A value of the pressure is sought for which Be (hcp) has an elastic constant C12 of 34.13 GPa, within 0.70 GPa. The elastic constant C12 is calculated with PBEsol using VASP 6.6.1. Only the settings 0, 1.5, 3, 4.5 and 6 GPa can be used for runs.

The first run, at 0 GPa, gives 31.31 GPa. At the outermost setting used in the first run, the value came out too low, which leaves only the settings on one side. Of these, 3 GPa is taken next and gives 37.90 GPa. A straight line through the last two runs reaches the target at about 1.3 GPa. The nearest available setting, 1.5 GPa, gives 34.61 GPa. With this result inside the tolerance, the search is complete after three runs.

All runs are summarised in the following table, in chronological order.

| pressure (GPa) | C12 (GPa) |
|---|---|
| 0 | 31.31 |
| 3 | 37.90 |
| 1.5 | 34.61 |